# Which of the crystals that contain niobium has the wanted formation energy

Here 8 crystals that contain niobium are searched for a formation energy of -0.83 eV/atom, within 0.08 eV/atom. PBE runs in VASP take them one after another.

Known in advance, the mean atomic mass of each candidate is listed below:

\begin{tabular}{lrr}
\hline
candidate & structure & mean atomic mass (u) \\
\hline
LiNbGeO5 & Pnma & 31.6 \\
TaNbGa2Fe4 & R-3m & 79.6 \\
NbAl8CuRh2 & Cmmm & 48.2 \\
HfTiNbN3 & I4mm & 60.2 \\
NbMoSi4 & Cmme & 50.2 \\
NbRuCN & P3m1 & 55.0 \\
SrCaNb2O6 & Pmm2 & 41.0 \\
TaNbV2Ni2 & Amm2 & 82.2 \\
\hline
\end{tabular}

The choice rests on earlier results for crystals that contain niobium. There, the formation energy is mostly higher where the mean atomic mass is higher.

1. TaNbV2Ni2 comes first, with a formation energy of -0.20 eV/atom.
2. To bring the value down, the next candidate has a lower mean atomic mass: TaNbGa2Fe4 (79.6 u). It returns -0.30 eV/atom.
3. Above target, so HfTiNbN3 is chosen for its lower mean atomic mass of 60.2 u. It yields -1.51 eV/atom.

The search ends without a match. Judging by the results so far and the rule behind the search, the wanted crystal should have a mean atomic mass between 60.2 u and 79.6 u. None of the untried candidates falls in that range. The closest result was that of TaNbGa2Fe4, at -0.30 eV/atom.